The aim was to find the share of Sb replaced by Bi for which the lattice parameter a of MnCoSb4 (P2/m) equals 5.929 Å to within 0.010 Å. To this end, PBE calculations were run with VASP. No runs can be carried out except at 0, 25, 50, 75 and 100 %.

The starting point was 50 %, for which 5.812 Å was found. With the value below the target and only one run available, a second point was required. At 75 %, 5.842 Å was obtained. The direction of the last step was correct, but a larger change was required. At 100 %, 5.935 Å was obtained. The tolerance is met, and the search is concluded with three runs in total.